### Lattice parameter b of W4Si7Ge (Amm2) as a function of pressure

The question is which pressure brings the lattice parameter b of W4Si7Ge (Amm2) to 4.5472 Å, within 0.0020 Å. It is answered with MACE-MPA-0 in MACE. The data set covers 0, 2, 4 and 8 GPa and no other settings.

The first run, at 4 GPa, gives 4.5373 Å. The current value is too low. The next setting is 0 GPa, because pressure usually shortens the lattice parameters. The result is 4.5583 Å. Drawing a straight line through the last two results puts the target near 2.1 GPa. The closest setting we can use is 2 GPa. The result is 4.5476 Å. This matches the target of 4.5472 Å within the tolerance. The search stops after three runs.

Each run described above appears in the table below, in order.

| pressure (GPa) | b (Å) |
|---|---|
| 4 | 4.5373 |
| 0 | 4.5583 |
| 2 | 4.5476 |